## What strain along [111] under uniaxial stress gives KNbO3 (cubic perovskite) the mean nearest-neighbour distance we want?

At which strain along [111] under uniaxial stress does the mean nearest-neighbour distance of KNbO3 (cubic perovskite) reach 2.167 Å, give or take 0.001 Å? Calculations with PBE in GPAW 26.7.0 can answer that. Only -2.4, -1.6, -0.8 and 0 % are available as settings for the runs.

We start at 0 % and get 2.176 Å. Physics gives a clear hint here, since stretching a crystal usually moves its atoms apart. As the value so far is too high, the next step is -0.8 %, which yields 2.171 Å. A linear estimate from the last two runs points to about -1.44 %. The nearest setting we can use is -1.6 %, and it gives 2.167 Å. That is within the tolerance, so the search ends here after three runs.